Among 8 films with (100) faces, which one has an ionisation energy of 5.3 eV, within 0.1 eV? To answer this, we calculate the ionisation energy with PBEsol in GPAW, one candidate after another. The geometries were not relaxed with the same method. They had been relaxed with r2SCAN in advance. The band gap of each candidate is known from earlier calculations. The values are listed below.

| candidate | crystal structure | film | band gap (eV) |
|---|---|---|---|
| CdSeO4(100) | Pmn2_1 | 9.9 Å | 2.098 |
| Si2Sn(100) | I-4m2 | 8.2 Å, H-capped | 0.817 |
| ZrSO(100) | P4/nmm | 9.0 Å | 1.540 |
| Zn2CdS3(100) | Cmc2_1 | 11.9 Å | 2.150 |
| KCdSb(100) | P4/nmm | 14.4 Å | 0.276 |
| Cd2TeSe(100) | P4/nmm | 8.3 Å | 0.986 |
| AlGa4P5(100) | Imm2 | 5.8 Å | 0.448 |
| Li2GeO3(100) | Cmc2_1 | 14.5 Å | 3.829 |

Earlier results for films with (100) faces show a pattern. Those with a larger band gap mostly have a higher ionisation energy. This guides the choice of candidates. We begin with CdSeO4(100). The result is 7.8 eV. The value is too high. A smaller band gap is called for, so KCdSb(100) comes next (0.276 eV). The result is 3.2 eV. A straight line through the last two results puts the target at a band gap of about 1.108 eV. Of the remaining candidates, Cd2TeSe(100) comes nearest, at 0.986 eV. It gives 4.9 eV. The result lies below the target. We therefore turn to a crystal with a larger band gap: ZrSO(100), at 1.540 eV. Its value is 5.9 eV. The search ends here without a match. The results so far, together with the rule that guided the search, place the wanted crystal at a band gap between 0.986 eV and 1.540 eV. None of the untried candidates lies in that range. The closest result was that of Cd2TeSe(100), at 4.9 eV.